Calculations with PBE0@PBE in GPAW, made for one candidate at a time, are used to identify which of 10 crystals of space group Cm has a band gap of 2.2 eV, within 0.1 eV. The crystal structures were relaxed beforehand with PBEsol. The mean atomic mass is already known for every candidate and is listed below.

```
candidate    mean atomic mass (u)
Cs2IBrO6                       57
In7As3P4                       82
ZnPbS2                         84
Mg2ZnHgSe4                     79
CsPTeH2O3                      43
Mg2ZnHg2Te5                   115
Al4As3P                        45
Mg2ZnHgTe4                    103
Al2InN3                        35
Mg2ZnHgS4                      55
```

Previous results show a trend within crystals of space group Cm: a higher mean atomic mass mostly goes with a smaller band gap. The search uses this to choose.

1. The first candidate is Cs2IBrO6, with a calculated band gap of 5.2 eV.
2. The value is above the target. Moving to a higher mean atomic mass, the search turns to Mg2ZnHg2Te5 (115 u), which gives 2.1 eV.

With this value inside the tolerance, the search is complete after two runs.